**Finding the biaxial strain in the (010) plane that gives Mg2ZnO3 (Immm) a set minimum direct gap**

The minimum direct gap of Mg2ZnO3 (Immm) depends on the biaxial strain in the (010) plane. We look for the setting that gives 3.628 eV, within 0.010 eV. Each run uses PBE in ABINIT. Before these calculations we relax all structures with PBEsol. We restrict the search to the settings we can compute, which are -2.4, -1.6, -0.8 and 0 %.

Run one uses 0 % and yields 3.602 eV. With the first run placed at the extreme end of the range and its result too low, the search could only move in one direction. -0.8 % was therefore tried next, giving 3.663 eV. Two neighbouring settings, -0.8 % and 0 %, enclose the target of 3.628 eV. Still, both results miss the tolerance, and no setting lies between them. We take 0 % as the closest, at 3.602 eV. The straight-line estimate for the target is about -0.34 %.